At which strain along [010] under uniaxial stress does the transverse strain of Si7C (Amm2) reach -0.27 %, within 0.03 %? Calculations with Tersoff in LAMMPS 22 Jul 2025 are used to find out. Calculations are available only at -1, -0.5, +0.5 and +1 %.

Starting at -1 %, the calculation returns 0.29 %. The current result is too high, and a crystal that is stretched in one direction usually shrinks across it. This points to -0.5 % as the next setting. The run there gives 0.15 %. A linear estimate from the last two results puts the target near +1.00 %. The closest setting available, +1 %, gives -0.27 %. The result of -0.27 % at +1 % lies within the tolerance. The search ends after three runs.